The biaxial strain in the (11-20) plane giving a density of 7.64 g/cm³ ± 0.01 g/cm³ for InMo3Te3 (P6_3/m) is sought. Runs are made with PBEsol in VASP 6.6.1. Calculations can be carried out at -0.5, 0, +0.5 and +1 % and at no other settings.

At 0 %, 7.60 g/cm³ is obtained. Because stretching a crystal usually lowers its density, and the value obtained so far is too low, the search was moved to −0.5 %. This run gave 7.64 g/cm³. The result lies within the tolerance of the target, so the search was ended after two runs.